**A target change in volume per atom among point defects in crystals that contain sulfur**

Calculations with MACE-MPA-0+D3(BJ) in MACE 0.3.16 are used to find which of 11 point defects in crystals that contain sulfur reaches a change in volume per atom of -0.427 %, within 0.100 %. We go through the candidates one by one.

For every candidate, the distance to the site's neighbours is already known from earlier calculations. Here they are.

\begin{tabular}{lrrr}
\hline
candidate & crystal structure & defect & mean distance to neighbours (Å) \\
\hline
WMoSe3S & P3m1 & Bi-doped, cell of 24 atoms & 2.73 \\
ZrHfTi2S8 & P2/m & 6.25\% As & 2.66 \\
MoS2 & P6\_3/mmc & C-doped, cell of 24 atoms & 2.08 \\
ZnCdSeS & P3m1 & As-doped, cell of 32 atoms & 2.50 \\
WMo3Se2S6 & P3m1 & Bi-doped, cell of 36 atoms & 2.83 \\
In5AgSe4S4 & P-42m & Zn-doped, cell of 28 atoms & 2.43 \\
PtSnSeS3 & P3m1 & I-doped, −0.8\% biaxial strain in the (0001) plane, cell of 24 atoms & 3.02 \\
Sn3SeS5 & P3m1 & Te-doped, cell of 36 atoms & 2.85 \\
WTeS & P-6m2 & Sb-doped, cell of 24 atoms & 2.76 \\
BiSBr & Pnma & Cd-doped, cell of 24 atoms & 2.73 \\
CuBiSCl2 & Cmcm & Se-doped, cell of 30 atoms & 2.41 \\
\hline
\end{tabular}

For point defects in crystals that contain sulfur, earlier results suggest a pattern. Where the distance to the site's neighbours is larger, the change in volume per atom is mostly larger as well. We let this guide the search.

We begin with Sb-doped WTeS. Its change in volume per atom comes out as 0.389 %. The value is above the target. We therefore choose ZrHfTi2S8 with 6.25% As, which has a smaller distance to the site's neighbours of 2.66 Å, and obtain -0.517 %. The result lies within the tolerance, so we have found the crystal we wanted after two runs.